We calculate the Fermi velocity of 14 crystals that contain tin one after the other with r2SCAN in VASP 6.6.1, until a value lies within 0.3 ×10⁵ m/s of 11.4 ×10⁵ m/s.

Earlier calculations give the mean nearest-neighbour distance of each candidate, listed below.

| candidate | mean nearest-neighbour distance (Å) |
|---|---|
| CuAgSn (R3m) | 2.683 |
| InAg2Sn (P4/mmm) | 3.096 |
| NiAu2Sn (F-43m) | 2.796 |
| Ag2AuSn (P3m1) | 2.889 |
| TaRu2Sn (Heusler) | 2.750 |
| HgSnTeS (P4/mmm) | 2.845 |
| SnBi (I-4m2) | 3.183 |
| V2GeSn (P3m1) | 2.530 |
| In3Sn (I4/mmm) | 3.305 |
| YSn3 (Cu3Au type) | 3.319 |
| CdSnS2 (P4/mmm) | 2.806 |
| MgNi2Sn (Heusler) | 2.645 |
| NiCu2Sn (Heusler) | 2.600 |
| Ni2AgSn (Heusler) | 2.651 |

For crystals that contain tin, earlier results indicate that the Fermi velocity is mostly higher where the mean nearest-neighbour distance is larger. The choice of candidates follows this trend. For V2GeSn, the first candidate, the Fermi velocity comes out at 3.7 ×10⁵ m/s. The result falls short of the target. Moving to a larger mean nearest-neighbour distance, we take SnBi (3.183 Å), which gives 11.2 ×10⁵ m/s. With this result the crystal in question is found, after two runs.